Among 10 crystals of three elements, we want the one whose mean nearest-neighbour distance lies within 0.030 Å of 2.897 Å. We calculate the mean nearest-neighbour distance for one candidate at a time with SevenNet-l3i5, using SevenNet. The table below gives the known mean atomic mass of each candidate.

\begin{tabular}{lrr}
\hline
candidate & structure & mean atomic mass (u) \\
\hline
Li2HfTa & Pmm2 & 93 \\
LaP3O9 & C222\_1 & 29 \\
ZnSn2O3 & P-3m1 & 58 \\
VCoSi & half-Heusler & 46 \\
YFeCo & Imma & 68 \\
ZnSnN2 & R3m & 53 \\
NbCrN2 & R-3m & 43 \\
NbCrC & P3m1 & 52 \\
La3ScO6 & R3 & 56 \\
Cd2TeS & P4/mmm & 96 \\
\hline
\end{tabular}

Among crystals of three elements, a higher mean atomic mass has mostly gone with a larger mean nearest-neighbour distance in earlier results, and this guides which candidate to try next.

The calculation for YFeCo, our first candidate, returns 2.695 Å.

The result falls short, so we pick Li2HfTa, with a higher mean atomic mass of 93 u. Its result is 2.809 Å.

Since the value is too low, the next choice is Cd2TeS, whose mean atomic mass of 96 u is higher. It yields 2.905 Å.

That meets the requirement, and this crystal is the one the search was after. The search took three runs.